At which share of In replaced by Cd does the distance to the site's neighbours of In (hcp) come to 3.2778 Å, to within 0.0008 Å? This is answered here by PBEsol calculations using Quantum ESPRESSO. No settings other than 0, 2.78, 4.17 and 6.25 % are available for runs.

The first run, at 2.78 %, gives 3.2792 Å.

This is too high. Since one run does not show which direction to take, a second run is made at 0 %, giving 3.3143 Å.

The change moved the value away from the target. A run on the other side, at 4.17 %, gives 3.2773 Å.

The target of 3.2778 Å is thus reached within the tolerance, and the search ends here.

Interpolating between the runs, a value of exactly 3.2778 Å is expected at about 3.80 %.

The runs described above are listed below in the order in which they were carried out.

| share replaced (%) | mean distance to neighbours (Å) |
|---|---|
| 2.78 | 3.2792 |
| 0 | 3.3143 |
| 4.17 | 3.2773 |